This search looks for the strain along [010] under uniaxial stress that brings the uniaxial stress of TaNbO4 (Pmmm) to 8.75 GPa within 1.00 GPa. All runs use r2SCAN in VASP. Only the settings -2.4, -1.2, +1.2 and +2.4 % were available for the runs.

A first run is made at −2.4 % and gives −10.60 GPa. The value so far is too low. Since more stretching needs more tensile stress, the next setting is −1.2 %, which gives −5.50 GPa.

Drawing a straight line through the last two results puts the target at about +2.2 %. Of the available settings, +2.4 % is nearest, and it gives 11.64 GPa. With the target bracketed by the runs at −1.2 % and +2.4 %, a setting in between, +1.2 %, comes next and yields 5.77 GPa. No available setting reaches the target of 8.75 GPa within the tolerance. It lies between the results for the neighbouring settings +1.2 % and +2.4 %, but neither comes close enough. The closest is +2.4 %, with 11.64 GPa, and a straight line between the two results reaches 8.75 GPa at about +1.8 %.